**Searching crystals that contain aluminium for a target effective hole mass**

This page records a search among 14 crystals that contain aluminium for an effective hole mass of 0.842 mₑ (tolerance 0.030 mₑ). Calculations were done one by one with optB88-vdW in SIESTA 5.4.2. The crystal structures were relaxed with PBEsol before these calculations. The band gap of each candidate is already known from earlier calculations, and I list it in the table below.

```
candidate	structure	band gap (eV)
Sc2Al2InN5	I4/mmm	0.81
Al2GaN3	P3m1	3.14
Al4As3P	R3m	1.52
AlInS3	C2/m	1.06
La2YAl3O9	Cmmm	3.31
Al2GaIn2P5	Cm	1.64
AlGa2In2P5	Imm2	1.35
Y2ScAl2GaN6	C2	1.10
Al6InSb5As2	Imm2	0.86
AlInAs2	P3m1	0.54
Al6As5P	Cm	1.58
Mg2AlIn3O8	R-3m	2.21
AlGa4As4P	R3m	0.87
Al6AsP5	Cm	1.58
```

In earlier results for crystals that contain aluminium, the effective hole mass is mostly larger when the band gap is larger. This trend guides the choice.

1. I started with Al6As5P, which gives 0.268 mₑ.
2. Since the result is below the target, I picked Al2GaN3, with a larger band gap of 3.14 eV. Its result is 0.710 mₑ.
3. Below the target, so I went to a larger band gap. La2YAl3O9 (3.31 eV) gives 0.862 mₑ.

This crystal fits the target within the tolerance, and I stopped the search after three runs.